At which share of Rb replaced by Cs does the density of Rb (bcc) come to 1.89 g/cm³, within 0.02 g/cm³? We answer this with PBEsol calculations in VASP. We can only run the calculation at 0, 25, 50, 75 and 100 %.

The starting point is 100 %, with a result of 2.04 g/cm³. A first run at the outermost setting gave a value that was too high. The only way to go from there is toward the other end, so we tried 75 % next and got 1.98 g/cm³. That moved in the right direction, though not far enough. The next run is at 25 %, further on, and gives 1.78 g/cm³. A linear estimate based on the last two runs gives about 52 %. The closest available choice is 50 %, which yields 1.88 g/cm³. That is inside the tolerance for a target of 1.89 g/cm³, so we stop after four runs.